I search for the share of In replaced by Al that gives InP (zinc blende) a maximum zone-centre vibration frequency of 389.96 cm⁻¹ (tolerance 6.00 cm⁻¹), calculating with PBEsol in VASP. My calculations are restricted to 0, 25, 50, 75 and 100 %, so the answer has to come from those runs.

I start at 0 %, which gives 317.19 cm⁻¹. Result of the first run too low, and that run used the extreme setting at its end of the range. So I can only move one way. 50 % gives 412.26 cm⁻¹. The target is bracketed by 0 % and 50 %. Next run at 25 %: 393.32 cm⁻¹. The result matches the target of 389.96 cm⁻¹ closely enough, so I end the search.